The ionisation energy is to be calculated with HSE06@PBE in GPAW, one crystal at a time, until one of 13 films with (110) faces is found with a value of 6.903 eV, within 0.080 eV. Lattice and atomic positions were taken from an earlier relaxation carried out with PBEsol.

For each candidate, the table lists the band gap obtained in earlier calculations.

```
candidate      crystal structure                    film  band gap (eV)
SrS(110)                       –  8 Å, Sr at the surface           3.21
GePbSe2(110)                   –  9 Å, Ge at the surface           1.13
MgSiP2(110)                I-42d                  16.2 Å           1.91
Sn2IF3(110)                 Cmcm                   8.1 Å           3.50
Zn2GeO4(110)               I-42d                  12.6 Å           3.82
BeSe(110)            zinc blende                   7.3 Å           3.43
Cs2PtH6(110)               Fm-3m                  12.5 Å           4.74
AlP(110)             zinc blende                   5.8 Å           1.07
BPC2(110)                 P222_1                  14.3 Å           0.91
KCl(110)                       –   9 Å, K at the surface           5.69
NaCl(110)              rock salt                  15.8 Å           5.69
Cd2TeS(110)                    –   9 Å, S at the surface           1.69
Zn5Se3S2(110)                  –  10 Å, S at the surface           2.83
```

The choice of candidates is guided by a trend seen in earlier results for films with (110) faces: where the band gap is larger, the ionisation energy is mostly higher as well. The first candidate is Sn2IF3(110), with an ionisation energy of 5.965 eV. The result lies below the target, which points to a larger band gap. The next candidate is Cs2PtH6(110), with 4.74 eV, and it gives 5.909 eV. The rule of thumb fails for Cs2PtH6(110), whose result moved away from the target. The band gap is not all that counts, and further candidates are tried. Because the last result falls short of the target, KCl(110) is taken next for its larger band gap of 5.69 eV. Its result is 6.879 eV. With this the search is complete. This crystal meets the target of 6.903 eV within the tolerance.